At which strain along [001] under uniaxial stress does the maximum zone-centre phonon frequency without LO shift of Si7Ge (Pm) reach 504.5 cm⁻¹, within 0.8 cm⁻¹? r2SCAN calculations in GPAW 26.7.0 answer this. Calculations are limited to the settings -2.4, -1.2, 0, +1.2 and +2.4 %.

The run at 0 % comes first and returns 506.5 cm⁻¹. The value exceeds the target. To find the direction, a second run is made at +1.2 %. It gives 504.0 cm⁻¹. The result is close enough to 504.5 cm⁻¹, and the search ends here.